This part of the report searches for the biaxial strain in its plane that gives GeSe (single layer) an electron affinity of 3.67 eV, within 0.01 eV, based on calculations with PW91 in VASP. Only the settings 0, +0.75, +1.5 and +3 % were available for the runs.

At 0 %, the first calculation gives 3.46 eV. A value below the target was obtained in the first run, which used a setting at one end of the range. The search is therefore continued on the one remaining side, with +1.5 %. The result is 3.57 eV.

The last two runs give a straight line that meets the target at roughly +2.86 %, and the run at the closest available setting, +3 %, gives 3.67 eV. This meets the target of 3.67 eV within the tolerance, which brought the search to an end.